Calculations with PBE in VASP 6.6.1 are used to find the pressure at which ZrHfO4 (P4/mmm) attains a minimum direct gap of 3.385 eV, to within 0.004 eV. Runs can be carried out at 0, 2, 4 and 8 GPa, and at no other setting.

The first run, at 0 GPa, gives 3.361 eV. The value from the first run, made at the end of the available range, is too low. The search accordingly moves to the settings that remain on one side, beginning with 4 GPa, which gives 3.406 eV.

A linear estimate from the last two results places the target near 2.1 GPa. The closest setting available, 2 GPa, yields 3.384 eV. This value lies within the tolerance of the target, so the search stops here.

All runs described above appear in the table below, in the order of their execution.

```json
[
  {"pressure (GPa)": 0, "minimum direct gap (eV)": 3.361},
  {"pressure (GPa)": 4, "minimum direct gap (eV)": 3.406},
  {"pressure (GPa)": 2, "minimum direct gap (eV)": 3.384}
]
```